**The transverse strain of TiN (rock salt) as a function of strain along [001] under uniaxial stress: work so far**

For TiN (rock salt), the task is to tune the strain along [001] under uniaxial stress until the transverse strain is 0.30 %, within 0.05 %. Each setting is calculated with PET-OMAD-S in UPET 0.3.1. We can run the calculation at -3, -1.5, +1.5 and +3 %, but not at settings between these values.

The first run, at +1.5 %, gives -0.26 %. Our current value was too low. Physics helps here: a crystal that is stretched in one direction usually shrinks across it. That fixes the side of the next setting, -1.5 %, and the run there gave 0.27 %. The value is within the tolerance, and we stopped the search at this point, after two runs in total.